We want the biaxial strain in the (110) plane at which In2CdO4 (spinel) has a mean nearest-neighbour distance of 2.185 Å, give or take 0.002 Å. To find it we run PBE calculations with Quantum ESPRESSO. What we have to work with is a fixed set of settings, namely -3, -2, -1 and 0 %.

Our opening run at 0 % yields 2.217 Å. The value so far is too high, and since stretching a crystal usually moves its atoms apart, the next setting to try is −1 %, which gives 2.205 Å.

From the last two runs, a straight line suggests about −2.7 %. So −3 % is next, being the nearest we have, and it comes out at 2.184 Å. That is close enough, and with three runs made the search is finished.

If you want the whole sequence at a glance, every run so far is in the table below, in the order it was made.

```
strain (%),mean nearest-neighbour distance (Å)
0,2.217
-1,2.205
-3,2.184
```